Among 15 crystals that contain tungsten, we look for an elastic constant C11 of 488 GPa within 10 GPa, running PET-OMat-S calculations in UPET 0.3.1 for one candidate at a time. The candidates and their mean nearest-neighbour distances, known from earlier calculations, appear in the table.

| candidate | structure | mean nearest-neighbour distance (Å) |
|---|---|---|
| ZrHf2W3N6 | P-6 | 2.078 |
| W2MoO9 | P4/mmm | 1.920 |
| TiW3CN3 | P3m1 | 2.152 |
| ReW2O9 | P4/mmm | 1.914 |
| CrW2MoN4 | P3m1 | 2.136 |
| NiW | R-3m | 2.671 |
| Zr3W2N5 | P-6m2 | 2.222 |
| CrWMo2N4 | P-3m1 | 2.140 |
| ZrWN2 | P6_3/mmc | 2.237 |
| Ta2CrWN2 | P4mm | 2.152 |
| NbWC | P3m1 | 2.152 |
| NbW2Si3Ge3 | I4mm | 2.671 |
| TaReW2 | F-43m | 2.766 |
| TiRuWC | P6_3mc | 2.266 |
| ZrWMoC2 | R3m | 2.167 |

The search relies on earlier results for crystals that contain tungsten, in which a larger mean nearest-neighbour distance mostly comes with a lower elastic constant C11.

The first candidate is Zr3W2N5, and its elastic constant C11 comes out at 505 GPa.

The last value lies above the target, so the next candidate needs a larger mean nearest-neighbour distance. We choose TiRuWC (2.266 Å), which gives 412 GPa.

To bring the value up, we take ZrWN2, a crystal with a smaller mean nearest-neighbour distance of 2.237 Å. The result is 486 GPa.

The result identifies this crystal as the one sought, which completes the search.